# Search among elemental crystals for a prescribed product of resistivity and mean free path

The search concerns which of 9 elemental crystals has a product of resistivity and mean free path of 20.09 ×10⁻¹⁶ Ω m² to within 0.60 ×10⁻¹⁶ Ω m². Candidates are evaluated one by one using RPBE in SIESTA.

Below, the candidates are given with the volume per atom known from earlier calculations.

```
candidate  structure  volume per atom (Å³)
Na               bcc                 38.58
K                hcp                 67.09
Ba               bcc                 58.62
Mg               hcp                 23.53
Al               fcc                 16.36
Ba               fcc                 56.91
K                bcc                 67.59
Ir               fcc                 14.71
Ca               fcc                 42.33
```

Earlier results for elemental crystals show that a larger volume per atom mostly goes with a larger product of resistivity and mean free path, and this trend is used to guide the choice of candidates.

The first candidate, Ca, yields a product of resistivity and mean free path of 11.66 ×10⁻¹⁶ Ω m². Since this result is too low, a crystal with a larger volume per atom is selected next: K (hcp), with 67.09 Å³, which gives 20.89 ×10⁻¹⁶ Ω m². The result lies above the target, and the next candidate is therefore Ba (bcc), whose volume per atom is smaller at 58.62 Å³. A value of 27.53 ×10⁻¹⁶ Ω m² is obtained. The result for Ba (bcc) moves away from the target, contrary to the rule of thumb, indicating that volume per atom alone does not determine the outcome. The search is continued. A smaller volume per atom is sought next because the value is too high, and Ba (fcc), with a volume per atom of 56.91 Å³, gives 20.46 ×10⁻¹⁶ Ω m². This result is within the tolerance, so this crystal was identified as the one sought.